At which pressure does the volume per atom of AlB6N7 (Fmm2) come to 9.139 Å³, within 0.040 Å³? Calculations with PBE+D3(BJ) in VASP 6.6.1 are used to answer this. Calculations are available only at the following settings: 0, 1, 2 and 4 GPa.

The first setting tried is 0 GPa, and the value there is 9.422 Å³. As the result to date is too high, and because pressure lowers the volume per atom, the search moves to 1 GPa. This gives 9.164 Å³. The result agrees with the target of 9.139 Å³ within the tolerance, so the search stops here.